Search over strain along [001] under uniaxial stress for a target minimum direct gap in Li2O (antifluorite)

Calculations with PBEsol in FLEUR serve to locate the strain along [001] under uniaxial stress at which Li2O (antifluorite) reaches a minimum direct gap of 5.090 eV, within 0.020 eV. Relaxation of the crystal structures had been done beforehand with r2SCAN. Only the settings 0, +1.5, +3 and +4.5 % were available for the runs.

With the setting at +3 %, the first result is 5.161 eV.
This is too high, and one run does not show which way to go, so a second run is made at +4.5 %. It gives 5.048 eV.
The search ends without a match. Settings +3 % and +4.5 % are neighbours and their results bracket 5.090 eV, yet both fall outside the tolerance. Of the two, +4.5 % comes closest at 5.048 eV. Linear interpolation puts the target at about +3.9 %.